**Lattice parameter a of InSe (rock salt) as a function of share of Se replaced by S**

For InSe (rock salt), the aim is a lattice parameter a of 5.8727 Å within 0.0100 Å, reached by varying the share of Se replaced by S. The runs use PET-MAD-S 1.6 in UPET. Calculations are available only at the settings 0, 25, 50, 75 and 100 %.

At 25 %, the initial run gives 5.8148 Å. The value is below the target, but one result cannot show how the setting should change. A second run at 50 % gives 5.7589 Å.

Because the previous step led away from the target, the setting is changed to 0 %, on the opposite side. The result is 5.8660 Å. This satisfies the tolerance, which concludes the search.